### A search through crystals of four elements for a given elastic constant C33

We search 12 crystals of four elements for an elastic constant C33 of 139 GPa, within 10 GPa. Each candidate needs its own calculation. These use MACE-MPA-0 in MACE 0.3.16.

The table below lists the volume per atom of each candidate from earlier calculations.

```
candidate	volume per atom (Å³)
MnPbAsP (P3m1)	20.3
Ba3ZrHfO7 (I4mm)	16.5
Bi2SbTe2S (P-3m1)	30.1
Sc2CuAgS4 (I-4)	23.0
Ba2AlSbO6 (P4/mmm)	13.4
In3NiAg2Au9 (P3m1)	20.6
La2HfN2O2 (P-6m2)	16.4
Mn6PtRuN2 (P4/mmm)	11.2
Cs2TaNbO6 (P4/mmm)	14.4
Mg2ZrSnO6 (P4/mmm)	13.6
Li2Mn3CdO8 (R-3m)	11.8
Al4Ga2As5P (P3m1)	23.1
```

Earlier results for crystals of four elements show a trend. Those with a larger volume per atom mostly have a lower elastic constant C33. We use this to choose the next candidate.

The first candidate is Cs2TaNbO6. Its elastic constant C33 comes out as 310 GPa. The last result is too high. We therefore try Al4Ga2As5P, whose volume per atom of 23.1 Å³ is larger. This gives 154 GPa. This is too high. So we pick a crystal with a larger volume per atom: Bi2SbTe2S, with 30.1 Å³. It gives 49 GPa. Look at the range of volume per atom that the search points to. It runs from 23.1 Å³ to 30.1 Å³. This range follows from the results so far and from the rule that guided the search. None of the remaining candidates lies in it. Of all crystals tried in the three runs, Al4Ga2As5P came nearest, at 154 GPa. So the search ends without finding the wanted crystal.